Can one of 13 films that contain germanium reach an electron affinity of 6.513 eV? A match within 0.100 eV counts. We test candidates one after another with LDA, run in VASP. Earlier calculations give the mean nearest-neighbour distance of each candidate. The table lists them.

\begin{tabular}{lrrr}
\hline
candidate & crystal structure & film & mean nearest-neighbour distance (Å) \\
\hline
Ti2Ni2SiGe(100) & Pmn2\_1 & 3.6 Å & 2.3051 \\
SiGeSnN4(010) & P2\_1/m & 6.2 Å & 1.7531 \\
Si2GeN4(010) & P2\_1/m & 7.4 Å & 1.6991 \\
Mg4SiGe(101) & P4/mmm & 7.2 Å & 2.6794 \\
MgGeN2(100) & Pna2\_1 & 10.9 Å & 1.8530 \\
Ge2Sb2Se5(010) & Cm & 11.2 Å & 2.5811 \\
HfGeO4(100) & Cmmm & 12.9 Å & 1.8913 \\
GeO2(101) & rutile & 9.6 Å & 1.8308 \\
GeSn2C(11-20) & R3m & 5.8 Å & 2.1722 \\
Mg2Ge(110) & antifluorite & 11.2 Å & 2.6978 \\
Sc2GeTe2Se2(100) & Imm2 & 8.3 Å & 2.6393 \\
Ge3S2O4(101) & – & 7 Å, S at the surface & 1.9382 \\
SiGeO4(100) & P-42\_1m & 8.5 Å & 1.7604 \\
\hline
\end{tabular}

The choice follows a trend seen in earlier results for films that contain germanium. In these crystals, the electron affinity mostly falls as the mean nearest-neighbour distance rises. A larger mean nearest-neighbour distance usually means a smaller electron affinity.

We start with Mg2Ge(110). The result is 3.994 eV. That is too low. So the next crystal should have a smaller mean nearest-neighbour distance. We pick GeO2(101), with 1.8308 Å. It gives 6.580 eV. So the search has found its crystal. It took two runs.